# Searching silver-doped crystals for a wanted change in volume per atom

We have 14 silver-doped crystals. We want one whose change in volume per atom is 0.545 %, give or take 0.100 %. The change in volume per atom comes from PBE calculations in the unnamed plane-wave code, one crystal after another. Earlier calculations give the distance to the site's neighbours of each candidate:

```
candidate   crystal structure                                                                defect  mean distance to neighbours (Å)
MnAl2O4                spinel                                            Ag-doped, cell of 56 atoms                           2.1698
Al2CoPt                P4/mmm                                            Ag-doped, cell of 32 atoms                           2.8199
PtRu5                   P-6m2  Ag-doped, +1.5% biaxial strain in the (0001) plane, cell of 24 atoms                           2.7541
HfZn2SnO6                  R3                                            Ag-doped, cell of 40 atoms                           2.2333
Zn7CdS8                  P3m1                                            Ag-doped, cell of 64 atoms                           2.4837
RuSb2                    Pnnm                                            Ag-doped, cell of 24 atoms                           2.7879
CoRh                     R-3m                                            Ag-doped, cell of 32 atoms                           2.6797
ZrWMo2Si4                Pmm2                                            Ag-doped, cell of 32 atoms                           2.6038
Mg6AlSn                 P-6m2                                            Ag-doped, cell of 24 atoms                           3.0926
FeNi6Pt                P4/mmm                                            Ag-doped, cell of 32 atoms                           2.6112
Pb6Te2SeS3               P2/m                                            Ag-doped, cell of 24 atoms                           3.1125
Zn3CdO4                    Pm   Ag-doped, −1.5% biaxial strain in the (001) plane, cell of 32 atoms                           2.2050
LuNi2B2C               I4/mmm                                            Ag-doped, cell of 30 atoms                           2.2706
MgRuSn4                I4/mcm                                            Ag-doped, cell of 24 atoms                           2.9919
```

Among silver-doped crystals, earlier results link distance to the site's neighbours and change in volume per atom: those with a larger distance to the site's neighbours mostly have a smaller change in volume per atom. This helps us pick. The first candidate is Ag-doped HfZn2SnO6. Its change in volume per atom comes out at 1.014 %. The result is above the target. Next: a crystal with a larger distance to the site's neighbours, namely Ag-doped LuNi2B2C (2.2706 Å). Result: 2.781 %. For Ag-doped LuNi2B2C, the value moved the wrong way. The distance to the site's neighbours alone does not decide the result. We continue. Since the result is too high, we choose a crystal with a larger distance to the site's neighbours. This is Ag-doped Al2CoPt, at 2.8199 Å. Its result is 0.540 %. So the search ends with this crystal, close enough to 0.545 %.